The lattice parameter a of Mo (bcc) is to be brought to 3.1296 Å (tolerance 0.0020 Å) by varying the pressure. Each run uses PET-OMat-S in UPET. Only the following settings are open for runs: 0, 2, 4, 6 and 8 GPa.

First run at 0 GPa: 3.1608 Å. So far the value is too high. The next run uses 2 GPa, chosen because pressure usually shortens the lattice parameters. It gives 3.1523 Å.

Straight-line estimate: 7.3 GPa. Next run at the nearest available setting, 8 GPa. Result 3.1290 Å. That meets the target 3.1296 Å within tolerance. Search stopped after three runs.